In this part we want to find which of 14 crystals that contain cadmium has an effective electron mass of 0.48 mₑ, within 0.01 mₑ. The effective electron mass is calculated for one candidate at a time with GLLB-SC in GPAW 26.7.0. We did not relax the structures in this step. They had already been relaxed with r2SCAN.

Earlier calculations give us the minimum direct gap of each candidate, listed in the following table.

```
candidate          structure  minimum direct gap (eV)
Cd6Te4SeS                 P3                      1.0
Cd4Bi6ICl                 C2                      0.8
Cd5SeS4                   Cm                      2.0
ZnCd5S6                   Cm                      2.4
CdHg5S6                   P1                      2.4
CdPbTe2                 P3m1                      2.1
ZnCd3Te4                  Cm                      1.4
ZnCd3S4                   Pm                      2.5
CsCdF3      cubic perovskite                      7.4
CdPbSe2                 P3m1                      2.5
Zn5CdS6                 P3m1                      3.0
Ba2CdSe2F2             P-4m2                      3.5
Cd2PbSe3                P3m1                      2.0
Cd6TeSe3S2                Pm                      1.1
```

Previous results for crystals that contain cadmium suggest that the minimum direct gap and the effective electron mass tend to rise together: a larger minimum direct gap mostly means a larger effective electron mass. We let this guide our choice.

1. First we calculated Cd5SeS4: 0.15 mₑ.
2. Since this is too low, the next candidate should have a larger minimum direct gap. We chose CsCdF3 (7.4 eV) and got 0.48 mₑ.

This crystal fits the target of 0.48 mₑ, and the search ends after two runs.